At which biaxial strain in the (100) plane does the strain normal to the plane of GaInSbAs (Pmm2) reach -1.7 %, within 0.2 %? This is answered by calculations with PBEsol in VASP 6.6.1. Within this protocol, a run can be made at each of -2.4, -1.2, +1.2 and +2.4 %, and at no setting outside this list.

The first run, at -2.4 %, gives 2.0 %. So far the result is too high. It is known that a crystal that is stretched in a plane usually gets thinner across it. The search therefore continues with +1.2 %, and the calculation returns -0.8 %. Assuming a straight-line dependence through the last two runs, the target would be met at about +2.4 %. At +2.4 %, the nearest available setting, the result is -1.6 %. With this the target of -1.7 % is met within the tolerance, and the search is complete.